### Determination of the biaxial strain in the (001) plane at which Ga3AlAs4 (Pm) attains a given minimum direct gap

For Ga3AlAs4 (Pm), the minimum direct gap depends on the biaxial strain in the (001) plane. The aim is to find the setting that gives 0.72 eV within a tolerance of 0.01 eV, and PBE calculations in SIESTA are used for this. The geometries were taken from an earlier relaxation carried out with PBEsol. It is assumed that runs are possible at -1, 0, +1 and +2 % and at no other settings.

A starting value of 0.80 eV is obtained at 0 %. As the result lies too high and one run gives no direction, a second calculation is carried out at +2 %. It yields 0.61 eV. Drawing a straight line through the two most recent results places the target at about +0.8 %. The calculation is carried out at +1 %, the setting closest to this, giving 0.72 eV. The result agrees with the target within the tolerance, so the search is stopped after three runs.